Finding the pressure that gives Zn (hcp) the change in volume per atom I want

The question is at which pressure the change in volume per atom of Zn (hcp) reaches -2.009 %, within 0.300 %, and PBE+D3(BJ) calculations in Quantum ESPRESSO are used to find it. Keep in mind that the available settings are limited to 2, 4, 6 and 8 GPa.

The first run, at 8 GPa, gives -7.148 %.
The first run used the setting at the very end of the range, and its result was too low, so the search continued with the settings on the only side left, beginning with 4 GPa. It gave -3.973 %.
From a straight line through the last two runs, the target should be met at around 1.5 GPa. The closest setting is 2 GPa, and it gives -2.113 %.
That is within the tolerance of the target, so the search stops here.